A crystal with a minimum direct gap of 2.379 eV, within 0.090 eV, was sought among 16 crystals of space group Pmm2. The minimum direct gap was calculated for one candidate after another with revPBE in GPAW. Before these calculations, the structures were relaxed with PBE. For each candidate, the mean atomic mass, which was known beforehand, is given in the following table.

| candidate | mean atomic mass (u) |
|---|---|
| ZnPbSeS | 96 |
| Ga4As3P | 67 |
| TiGe2SnO6 | 41 |
| Zr2HfTiO8 | 45 |
| AlInAsP | 62 |
| Ta2O5 | 63 |
| Ba2TiSnO6 | 54 |
| Zn2Cd2TeSe3 | 90 |
| Zn3CdTe3S | 90 |
| CdPb3Te3S | 144 |
| Sr2TiSnO6 | 44 |
| Ga3InAs3P | 72 |
| MgPbSeS | 86 |
| Al4As3P | 45 |
| ZrTiPb2O6 | 65 |
| Pb2SeS | 131 |

Among crystals of space group Pmm2, earlier results indicate that the minimum direct gap is mostly smaller where the mean atomic mass is higher. This served as a guide in the search. The search was started with CdPb3Te3S, which gave 0.998 eV. To bring the result up, ZnPbSeS was taken next, as its mean atomic mass of 96 u is lower. It gave 0.558 eV. The rule of thumb did not hold for ZnPbSeS: its result lies further from the target. So more than the mean atomic mass counts, and further candidates were calculated. To bring the result up, Sr2TiSnO6 was taken next, as its mean atomic mass of 44 u is lower. It gave 3.031 eV. The result exceeded the target, and ZrTiPb2O6, whose mean atomic mass was 65 u, was chosen for its higher mean atomic mass. It gave 2.406 eV. The tolerance is met, so this is the crystal that was being looked for.